My goal was an in-plane stress of 1.0 GPa for Ga2Ge2Te5 (P-3m1), within 0.2 GPa, by adjusting the biaxial strain in the (0001) plane. I did the calculations in CP2K at the LDA level. Any run I do has to be at one of -2.4, -1.2, +1.2 and +2.4 %, as no other settings are possible.

The first calculation was at +2.4 %. It came out at 1.7 GPa.
The value so far was too high. Since more stretching needs more tensile stress, I knew which side to go to, and the next run at +1.2 % gave 1.0 GPa.
This meets the target of 1.0 GPa within the tolerance, and I ended the search after two runs.